Among 15 crystals that contain magnesium, we want one with a maximum zone-centre phonon frequency without LO shift of 203 cm⁻¹, accepting a deviation of up to 20 cm⁻¹. The candidates are run one by one with SevenNet-0 in SevenNet 0.13.0. Earlier calculations already give the mean nearest-neighbour distance for every candidate. These values are collected here.

| candidate | mean nearest-neighbour distance (Å) |
|---|---|
| Mg2Hg2Te3Se (Pmm2) | 2.76 |
| MgZnHg2Te4 (Pmm2) | 2.77 |
| Mg2Bi2O7 (C2/m) | 2.05 |
| Mg5SnO6 (Cm) | 2.01 |
| MgGaCd (I-4m2) | 2.88 |
| Mg6InSn (P4/mmm) | 3.17 |
| Mg4Zn3O7 (R-3m) | 2.14 |
| MgZr2PbO6 (Pmm2) | 2.05 |
| Mg2SiSnO6 (R3) | 1.90 |
| MgZn5Cd2Se8 (P3m1) | 2.52 |
| Li2MgSiO4 (P-3m1) | 1.83 |
| Mg4ZnO5 (R-3m) | 2.13 |
| Mg3SnO4 (Pm-3m) | 2.29 |
| LiMgBi (half-Heusler) | 2.86 |
| Mg6ZnSn (P4/mmm) | 3.06 |

Earlier results for crystals that contain magnesium show that those with a larger mean nearest-neighbour distance mostly have a lower maximum zone-centre phonon frequency without LO shift. We use this to guide the choice of candidates.

Our first calculation was for Mg4ZnO5. Its maximum zone-centre phonon frequency without LO shift is 590 cm⁻¹. The result is above the target, which points to a crystal with a larger mean nearest-neighbour distance. Next is LiMgBi (2.86 Å), giving 313 cm⁻¹. Drawing a straight line through the last two results, we expect the target at a mean nearest-neighbour distance of roughly 3.15 Å. Mg6InSn, with 3.17 Å, is the nearest remaining candidate and gives 205 cm⁻¹. This crystal is the one we were looking for, so the search stops here.